# The biaxial strain in the (0001) plane at which Al3In3As5P (P3m1) attains a prescribed strain normal to the plane

The target is a strain normal to the plane of 1.68 % for Al3In3As5P (P3m1), with a tolerance of 0.20 %. The biaxial strain in the (0001) plane is varied between runs, each calculated with LDA in VASP. At settings other than -3, -1.5, +1.5 and +3 %, no runs could be done.

The search begins at +3 %, where the result is −1.65 %.

It is known that a crystal that is stretched in a plane usually gets thinner across it. With the current value too low, the search therefore moves to +1.5 %, where the result is −0.85 %.

A straight line through the last two runs reaches the target at about −3.2 %. The nearest available setting is −3 %, which gives 1.82 %.

Since this value satisfies the tolerance, the search terminates after three runs.